## Finding a target density among crystals of space group P4/mmm that contain oxygen

We have 14 crystals of space group P4/mmm that contain oxygen. We want one whose density is 4.3 g/cm³, give or take 0.1 g/cm³. The density comes from SevenNet-0 calculations in SevenNet 0.13.0, one crystal after another. We already have the mean atomic mass for all candidates. They are listed here.

| candidate | mean atomic mass (u) |
|---|---|
| HfSn3O6 | 63.1 |
| Ba2YBiO6 | 66.9 |
| CaOsSO2 | 58.9 |
| LaNbSn2O6 | 56.5 |
| LaSc2AlO6 | 35.2 |
| K3TaNb2O9 | 41.9 |
| Cs2BaV4O12 | 42.0 |
| Ca2NbBiO6 | 47.8 |
| ZrRuPb2O6 | 70.3 |
| Sr2ZrNbO6 | 45.5 |
| TbY2ClO4 | 54.5 |
| ZrTiSn2O6 | 47.3 |
| ZrNbSn2O6 | 51.8 |
| La2AlRuO6 | 50.2 |

For crystals of space group P4/mmm that contain oxygen, a higher mean atomic mass mostly means a higher density. We use this to choose the next candidate. We calculate Ba2YBiO6 first. It gives 6.6 g/cm³. Since the result is too high, we choose a crystal with a lower mean atomic mass. This is ZrTiSn2O6, at 47.3 u. Its result is 5.8 g/cm³. Above the target. Next candidate: LaSc2AlO6, with a lower mean atomic mass of 35.2 u. Result: 4.3 g/cm³. That matches the target. The search stops here.